**Search over pressure for a target density in InAlSb2 (R3m)**

The task was to find the pressure at which the density of InAlSb2 (R3m) reached 5.07 g/cm³, within 0.01 g/cm³. This was determined with MACE-MPA-0 calculations in MACE 0.3.16. Runs were possible only at 0, 0.5, 1, 1.5 and 2 GPa.

The starting point was 1.5 GPa. The result was 5.02 g/cm³. It was known that pressure raises the density. As the current value was too low, the search moved to 2 GPa, which gave 5.07 g/cm³. That value lay within the tolerance, and the search was closed.